# Identifying, among crystals that contain selenium, a crystal with a given minimum direct gap

Among 15 crystals that contain selenium, a crystal with a minimum direct gap of 0.427 eV, within 0.070 eV, was sought by calculating the minimum direct gap of one candidate after another with optB86b-vdW in VASP 6.6.1. The crystal structures used in these calculations had previously been relaxed with r2SCAN. The mean atomic mass of each candidate is already known and is listed in the following table.

\begin{tabular}{lr}
\hline
candidate & mean atomic mass (u) \\
\hline
NaInSe2 (I-42d) & 73.9 \\
ZnAlGaSe4 (I-4) & 68.3 \\
AlCuSe2 (I-42d) & 62.1 \\
Mg2GaAgSe4 (Pmn2\_1) & 67.8 \\
Cd3SeS2 (Imm2) & 80.1 \\
Pb4Te3Se (C2/m) & 161.3 \\
GeSn2Te2Se (P3m1) & 107.4 \\
Na4SeSO8 (F222) & 23.6 \\
Ge2PbTe2Se (Cm) & 114.4 \\
Mg4CdSe2S3 (R3m) & 46.4 \\
NaLiSe2 (P6\_3/mmc) & 47.0 \\
Ge2SnTe2Se (Cm) & 99.7 \\
Cd2SeS (P3m1) & 84.0 \\
Zn4CdSe2S3 (R3m) & 62.8 \\
Cd5Se2S3 (R3m) & 81.6 \\
\hline
\end{tabular}

For crystals that contain selenium, earlier calculations indicate that the minimum direct gap is mostly smaller where the mean atomic mass is higher. The search made use of this.

The first candidate is NaLiSe2, whose minimum direct gap comes out as 0.544 eV. As the value is above the target, AlCuSe2 is chosen next for its higher mean atomic mass of 62.1 u, and it gives 1.024 eV. The result for AlCuSe2 moved away from the target, contrary to the rule of thumb, which shows that the mean atomic mass is not the only factor. As the value is above the target, Cd2SeS is chosen next for its higher mean atomic mass of 84.0 u, and it gives 0.633 eV. A straight line through the last two results puts the target at a mean atomic mass of about 95.5 u. Of the remaining candidates, Ge2SnTe2Se comes closest with 99.7 u, and it gives 0.422 eV. Its result meets the target of 0.427 eV within the tolerance, which identifies it as the crystal sought.